## Target density: a search among crystals that contain hafnium

Which of 13 crystals that contain hafnium has a density of 8.34 g/cm³, within 0.20 g/cm³? The density is calculated for one candidate at a time, with PBEsol in VASP 6.6.1. Candidates and their known mean atomic mass:

```
candidate   structure  mean atomic mass (u)
Zr5HfO6           P-6                 60.88
Hf2FeNiO6          R3                 56.75
Hf2MoGeO8        Pmm2                 54.46
Hf5VC4          P-3m1                 99.14
HfGeO3            R3m                 59.82
BaCaHfSnO6      F-43m                 57.06
ScHfFe4         F-43m                 74.47
ZrHf2SnO8        C2/m                 57.91
CaHf2SnO6        Amm2                 61.18
YHfC4            Pmmm                 52.57
HfTi2MoO8        Cmm2                 41.51
HfTiRu4Si4     P4/mmm                 74.30
HfCu               Cm                121.02
```

For crystals that contain hafnium, earlier results link mean atomic mass and density. A higher mean atomic mass mostly means a higher density. The next candidate is chosen on that basis.

Candidate 1 is Zr5HfO6. The calculated density is 8.08 g/cm³. The value is too low, so the search moves to a higher mean atomic mass. HfTiRu4Si4 has 74.30 u, and its result is 8.23 g/cm³. The target was 8.34 g/cm³. This crystal meets it. No further candidates are needed.